Tuning the volume per atom of Sc2AlGa3N6 (P3m1) by strain along [0001] under uniaxial stress

This section asks which strain along [0001] under uniaxial stress gives Sc2AlGa3N6 (P3m1) a volume per atom of 9.993 Å³, within 0.010 Å³, and answers it with MACE-MPA-0 calculations in MACE. Calculations can be done at -2, -1, 0, +1 and +2 % and at no other setting.

A first calculation at +1 % yields 10.181 Å³.

It is known that stretching a crystal usually gives it more volume. With the current value too high, the search continues at -1 %, which yields 10.053 Å³.

A straight line through the two latest results crosses the target near -1.9 %. The closest available setting is -2 %, and it yields 9.991 Å³.

This is within the tolerance, and the search ends.

All runs described in this section are collected in the following table in the order they were carried out.

```
strain (%)  volume per atom (Å³)
1                         10.181
-1                        10.053
-2                         9.991
```